**Finding the biaxial strain in the (0001) plane that gives Hf2NiPtSn2 (R3m) a set strain normal to the plane**

The strain normal to the plane of Hf2NiPtSn2 (R3m) depends on the biaxial strain in the (0001) plane. We look for the setting that gives -0.8 %, within 0.1 %. Each run uses MACE-MPA-0 in MACE. We can run the calculation only at -1.5, -0.75, +0.75 and +1.5 %.

The search starts at -1.5 %, with a result of 1.3 %.

Physics points the way here: a crystal that is stretched in a plane usually gets thinner across it. With the value too high, we pick -0.75 %. The result is 0.7 %.

The value moves toward the target but stops short. We push on to +1.5 %. This gives -1.2 %.

We draw a straight line through the last two results. It hits the target near +1.03 %. We run at +0.75 %, the closest setting, and get -0.6 %.

The search ends without a match. Results for +0.75 % and +1.5 % bracket the target of -0.8 %, but both miss the tolerance. We report +0.75 % as the closest, at -0.6 %. Linear interpolation puts the target near +1.00 %.